**Finding the strain along [0001] under uniaxial stress that gives SiO2 (P6_222) its desired minimum direct gap**

The aim here is to find the strain along [0001] under uniaxial stress at which SiO2 (P6_222) attains a minimum direct gap of 6.44 eV, to within 0.01 eV. The answer comes from calculations with r2SCAN, run in VASP. Calculations are available only at the following settings: -1, 0, +1 and +2 %.

A first calculation at 0 % yields 6.48 eV. The value exceeds the target. Since one point alone gives no direction, a further run follows at +1 %, yielding 6.43 eV. With this result inside the tolerance, the search is complete after two runs. Between the runs, the value should pass through exactly 6.44 eV at approximately +0.80 %.